Calculations (PBEsol, VASP) are used to find at which biaxial strain in the (0001) plane the static permittivity of LuGaO3 (P3m1) equals 10.83, to within 0.10. Runs are possible only at the following settings: -3.6, -2.4, -1.2 and 0 %.

The search begins at 0 %, which gives 13.62. Since the first run, at the outermost setting, came out too high, the search is confined to the settings on one side of it. The next run, at -1.2 %, gave 12.47. The last two runs, joined by a straight line, put the target near -2.9 %. At -2.4 %, the nearest available setting, 11.50 is obtained. The linear estimate is about -3.2 %. Nearest setting: -3.6 %. Result: 10.86. The target of 10.83 is met at -3.6 % (10.86). Total: four runs.